The question here is at which biaxial strain in the (0001) plane the density of states near the Fermi level of VSnSe2S2 (P3m1) reaches 0.51 states/eV per atom, within 0.01 states/eV per atom. We answer it with LDA calculations in CP2K 2026.2. The crystal structures had been relaxed with r2SCAN+D3(BJ) before these calculations. We can run the calculation at -1.6, -0.8, 0, +0.8 and +1.6 %, and at no other setting.

At 0 %, the first calculation gives 0.40 states/eV per atom. The result lies below the target, but a single run says nothing about the direction. A second run at -0.8 % gives 0.36 states/eV per atom.

From the last two runs, a linear estimate gives about +2.20 %. At +1.6 %, the nearest available setting, the result is 0.51 states/eV per atom. The result lies within the tolerance, which completes the search after three runs.